The question is: what biaxial strain in the (0001) plane brings the mean nearest-neighbour distance of AlCuAsCl (R3m) to 2.3414 Å, to within 0.0006 Å? The calculations use PET-OMat-S in UPET. Runs can be done at -2.4, -1.2, 0, +1.2 and +2.4 %, and at no other setting.

The first setting tried is +2.4 %, which gives 2.3373 Å. The result of the first run, made at the edge of the range of settings, was below the target. This leaves settings on one side only. Of these, +1.2 % is run next, with the result 2.3415 Å. The result meets the target of 2.3414 Å within the tolerance. The search stops here. Interpolated between the runs, the setting that gives exactly 2.3414 Å is about +1.23 %.